### Searching single layers for a target electron affinity

Goal of this workflow: among 12 single layers, find one whose electron affinity is within 0.06 eV of 4.45 eV. The candidates are calculated one at a time in VASP 6.6.1 at the HSEsol level. Before these calculations, the crystal structures had been relaxed with r2SCAN+D3(BJ). The table below lists the band gap of each candidate, taken from earlier calculations.

| candidate | band gap (eV) |
|---|---|
| CdBr2 | 4.47 |
| WS2 | 2.31 |
| Bi2Te2S | 1.39 |
| In2TeSe | 2.09 |
| As | 2.29 |
| PbI2 | 3.22 |
| V2O5 | 3.66 |
| Hf2TiSe3S3 | 0.97 |
| InSbS | 2.44 |
| Bi2Te2Se | 1.31 |
| BiSb5Te9 | 1.01 |
| Sb2S3 | 1.16 |

In earlier results for single layers, the electron affinity was mostly smaller where the band gap was larger. We use that to pick the next candidate.

The first candidate is Hf2TiSe3S3, and its electron affinity comes out at 5.19 eV. That is too high, so we move to a crystal with a larger band gap: As, at 2.29 eV. It gives 3.65 eV. A straight line through the last two results puts the target at a band gap of about 1.60 eV. Of the candidates left, Bi2Te2S comes nearest with 1.39 eV, and it gives 4.53 eV. The result is above the target. Next is In2TeSe, whose band gap is larger at 2.09 eV, and it comes out at 4.05 eV. The search ends here without a match. Based on the results so far and the rule that guided the search, the wanted crystal should have a band gap between 1.39 eV and 2.09 eV, but none of the untried candidates falls in that range. The closest result came from Bi2Te2S, at 4.53 eV.